Among 10 crystals of three elements, we look for one with a minimum direct gap within 0.1 eV of 1.7 eV. Calculations with mBJ in VASP are run for one candidate at a time. These calculations use structures that had already been relaxed with PBE. Below, each candidate is listed with its mean atomic mass, which is known beforehand.

| candidate | structure | mean atomic mass (u) |
|---|---|---|
| Mg3N2O8 | P2_1/c | 17.61 |
| Tl6TeO6 | R-3 | 111.53 |
| ZrSO | P2_13 | 46.43 |
| ZnGeO2 | Cmc2_1 | 42.50 |
| HgSiO3 | C2/m | 55.33 |
| AlInSe3 | R-3c | 75.74 |
| ZnCd4Te5 | Imm2 | 115.30 |
| ScInN2 | C2/m | 46.95 |
| AlCoO3 | R-3 | 26.78 |
| HfSn3F10 | Pmmm | 51.76 |

In crystals of three elements, as earlier results show, the minimum direct gap is mostly smaller where the mean atomic mass is higher. This points to which candidate to take.

First, ZnGeO2 is calculated. The result is 3.2 eV. The value exceeds the target, which points to a crystal with a higher mean atomic mass. AlInSe3 has 75.74 u, and its calculation gives 0.4 eV. From a straight line through the two latest results, we expect the target near a mean atomic mass of 60.31 u. The nearest remaining candidate is HgSiO3, with 55.33 u, which gives 1.7 eV. This crystal meets the target of 1.7 eV within the tolerance, so it is the one we wanted.